The question here is which of 12 crystals that contain lead has a band gap of 0.72 eV, within 0.10 eV. The band gap is calculated one candidate at a time with HSE06@PBE in GPAW. The crystal structures used here had been relaxed beforehand with a different method, PBE. Each candidate's mean atomic mass is known in advance and appears in the table below.

| candidate | structure | mean atomic mass (u) |
|---|---|---|
| Rb2SnPbBr6 | P4/mmm | 98 |
| PbZrO3 | Pnma | 69 |
| K2CdPbSbP | Pm | 92 |
| Cs2CdPbBr2Cl4 | P4/mmm | 89 |
| ZrSnPb2O6 | I4mm | 72 |
| SiSn2PbO8 | C2 | 50 |
| ZnPb5Se2S4 | C2/m | 116 |
| ZnPbSeS | R3m | 96 |
| Pb2SeS | R3m | 131 |
| Pb3TeSeS | Imm2 | 143 |
| CdPb2S3 | P-3m1 | 104 |
| HfSi2PbO8 | I-4m2 | 47 |

Among crystals that contain lead, the band gap has mostly been found to decrease as the mean atomic mass becomes higher in earlier results, so this helped decide which candidate to try next. The search starts with Cs2CdPbBr2Cl4, which gives 2.72 eV. The value is too high. The next choice is therefore Pb3TeSeS, which has a higher mean atomic mass of 143 u, and its result is 0.70 eV. The result is within the tolerance, which means this crystal is the answer, found after two runs.